# Selecting among crystals that contain titanium by degree of spin polarisation near the Fermi level

Target: a degree of spin polarisation near the Fermi level of 52.9 %, within 2.0 %, among 10 crystals that contain titanium. Each candidate is calculated with r2SCAN in VASP 6.6.1, one after the other. The table below collects the mean nearest-neighbour distance of all candidates, as obtained in earlier calculations.

```
candidate          structure  mean nearest-neighbour distance (Å)
CsTiF3      cubic perovskite                                 2.34
TiAlO3                   R3c                                 1.90
TiCuMo          half-Heusler                                 2.60
TiTa2Cr2C5            I4/mmm                                 2.10
TiVO4                  I-4m2                                 1.92
TiGa5Fe2              I4/mmm                                 2.63
HfTiCl6                Fm-3m                                 2.45
Sr2TiRuO6               I4/m                                 2.11
Y2TiAlO6              P4/mmm                                 2.02
TiIn               CsCl type                                 2.93
```

The choice of candidate follows a trend from earlier results for crystals that contain titanium: where the mean nearest-neighbour distance is larger, the degree of spin polarisation near the Fermi level is mostly lower. Calculation of CsTiF3 comes first and gives 100.0 %. Since the value is above the target, a crystal with a larger mean nearest-neighbour distance is chosen next. This is TiIn, at 2.93 Å, and it gives 43.4 %. Too low. The next candidate, TiGa5Fe2, has a smaller mean nearest-neighbour distance of 2.63 Å and gives 9.1 %. Contrary to the rule of thumb, TiGa5Fe2 lies further from the target, which shows that mean nearest-neighbour distance alone does not decide. The search goes on. To raise the result, the search moves to a smaller mean nearest-neighbour distance, choosing HfTiCl6 (2.45 Å). Its result is 100.0 %. The last two results define a straight line that meets the target at a mean nearest-neighbour distance of about 2.54 Å. The nearest remaining candidate, TiCuMo at 2.60 Å, yields 52.8 %. This crystal meets the target of 52.9 %, found after five runs.